Here the question is which crystal among 15 films with (100) faces that contain phosphorus reaches an electron affinity of 4.097 eV, within 0.070 eV. We calculate the electron affinity candidate by candidate with HSE06@PBE in GPAW. The crystal structures used here had been relaxed beforehand with PBE. Before starting, we gather the band gap of each candidate from earlier calculations in the following table.

```
candidate          crystal structure                    film  band gap (eV)
GaInAsP(100)                  Pmn2_1                   8.3 Å          1.821
BaZnPF(100)                   P4/nmm                   6.3 Å          1.532
GaPSe4(100)                      I-4                  12.0 Å          2.206
Ga2AsP(100)                   Pmn2_1                   5.9 Å          1.617
Al5As2P3(100)                   Imm2                   5.9 Å          0.981
Al4GaAs2P3(100)                 Imm2                   5.9 Å          1.060
Ga3SbAsP(100)                   Imm2                   8.2 Å          1.251
AlGa4P5(100)                     I-4                  17.4 Å          1.855
Ga4AsP2N(100)                      –   8 Å, N at the surface          2.066
Al5P4N(100)                     Imm2                   7.5 Å          2.257
Al2GaP2N(100)                  I-4m2                   3.7 Å          2.281
Al2GaAs2P(100)                 I-4m2                   6.0 Å          0.941
Ga4SbAsP2(100)                     –  8 Å, Sb at the surface          1.996
Al10Ga5As9P6(100)                  –  10 Å, P at the surface          1.560
Al3B2P5(100)                    Imm2                   5.4 Å          0.722
```

Earlier results for films with (100) faces that contain phosphorus show that those with a larger band gap mostly have a smaller electron affinity, and we use this to guide the choice of candidates.

The calculation for GaPSe4(100), our first candidate, yields 4.245 eV. The result lies above the target. Following the rule of thumb, we pick a crystal whose band gap is larger, namely Al2GaP2N(100) (2.281 eV), and obtain 3.348 eV. The result lies below the target. Following the rule of thumb, we pick a crystal whose band gap is smaller, namely Al5P4N(100) (2.257 eV), and obtain 3.889 eV. After three runs, the search ends without a match. Judging by the results so far and the rule that guided the search, the crystal we want should have a band gap between 2.206 eV and 2.257 eV, yet none of the untried candidates falls in that range. The closest result was that of GaPSe4(100), at 4.245 eV.